**Finding the biaxial strain in the (100) plane that gives Co2SiGe (P2_1) the wanted density**

We seek the biaxial strain in the (100) plane at which Co2SiGe (P2_1) attains a density of 8.17 g/cm³ to within 0.01 g/cm³, determining it through PET-OMAD-S calculations in UPET. Because runs can be performed only at -2.4, -1.6, -0.8 and 0 %, the discussion that follows is confined to these settings.

Starting at 0 %, one obtains 8.09 g/cm³. The result so far was too low, and since stretching a crystal usually lowers its density, the next run used -0.8 %, which gave 8.17 g/cm³. Since this meets the target of 8.17 g/cm³ within the tolerance, the search ended here, having required two runs in all.